Goal: among 12 films with (11-20) faces, find one whose electron affinity is 2.61 eV, allowing 0.07 eV either way. We run r2SCAN in the unnamed code for one candidate at a time. The structures used here come from an earlier relaxation with LDA.

We start from the band gap of the candidates, which earlier calculations have already provided.

| candidate | crystal structure | film | band gap (eV) |
|---|---|---|---|
| In2S3(11-20) | R-3 | 12.9 Å | 1.55 |
| SiGe3(11-20) | R3m | 9.8 Å, H-capped | 1.26 |
| Hg2AsI(11-20) | R3m | 4.4 Å | 2.39 |
| Zr2SN2(11-20) | P6_3/mmc | 3.6 Å | 1.32 |
| MgSiO3(11-20) | R-3 | 7.1 Å | 4.34 |
| MgSnN2(11-20) | R3m | 8.4 Å | 0.46 |
| In4As3N(11-20) | R3m | 10.2 Å | 0.55 |
| MgSnTeS(11-20) | R3m | 10.1 Å | 0.81 |
| Ga2AsP(11-20) | R3m | 5.8 Å | 0.44 |
| Si3Ge3Sn2C2(11-20) | R3m | 3.7 Å | 0.30 |
| Ga5AsP2N2(11-20) | R3m | 3.6 Å | 2.52 |
| Al2InBSb4(11-20) | R3m | 10.5 Å | 0.50 |

Among films with (11-20) faces, a larger band gap has mostly gone together with a smaller electron affinity in earlier results, which helps guide the choice here. The first candidate, Ga5AsP2N2(11-20), gives 3.36 eV. That is too high. The next candidate, MgSiO3(11-20), has a larger band gap (4.34 eV) and gives 2.60 eV. This crystal meets the target of 2.61 eV within the tolerance, and the search ends.